## Dependence of the elastic constant C12 of SiO2 (rutile) on pressure

For SiO2 (rutile), the pressure was sought at which the elastic constant C12 equals 216.94 GPa to within 3.00 GPa, using Quantum ESPRESSO with PBEsol. The runs are restricted to the settings 0, 2, 4 and 8 GPa.

The search was started at 0 GPa, where a value of 197.03 GPa was obtained.

The first run was made at the extreme end of the available settings, and its result was too low. Only settings on one side therefore remain, and 2 GPa was taken next. It gave 211.01 GPa.

The last step went in the right direction but not far enough, so the next run was made further on, at 4 GPa. It gave 225.22 GPa.

It was found that 216.94 GPa falls between the results for 2 GPa and 4 GPa, which are neighbouring settings, while neither result is within the tolerance. The search was therefore ended without a match. 2 GPa is the closest, at 211.01 GPa. A linear estimate places the target at about 2.8 GPa.